Here we have 13 crystals that contain tantalum, and we look for one with a volume per atom of 20.5 Å³, within 0.4 Å³. The volume per atom is calculated for one candidate at a time with rev-vdW-DF2 in CP2K. Before we start, the table shows the known mean atomic mass of every candidate.

```
candidate  structure  mean atomic mass (u)
TaPb2BiO6       C2/m                    90
TaBiP2Cl2      P-6m2                    87
TiTa3C2         C2/m                   102
TaSiC2           R3m                    58
TaPtS4          C2/m                    84
TaAl3         I4/mmm                    65
TaSe2            R3m                   113
TaNbN2           P-6                    75
Ta2PbS6         C2/m                    85
TiTaVSi3        Imm2                    61
TaNbN2         P-6m2                    75
TaNb4CN4        Amm2                    62
Ta2SiGe         Pmmm                   116
```

Here is a helpful pattern from earlier results: among crystals that contain tantalum, the mean atomic mass and the volume per atom mostly rise together. So we let the mean atomic mass guide our choice.

The first candidate is TaAl3, which gives 15.9 Å³. Too low. So we look for a higher mean atomic mass and choose TaBiP2Cl2, at 87 u. Its result is 21.2 Å³. Following a straight line through the two latest results, we want a mean atomic mass near 84 u. TaPtS4, with 84 u, is the closest one left. It gives 19.6 Å³. That is too low, so next we try a crystal with a higher mean atomic mass: Ta2PbS6, whose mean atomic mass is 85 u. It gives 20.6 Å³. This is the one we were after, with the target of 20.5 Å³ met, and the search ends after four runs.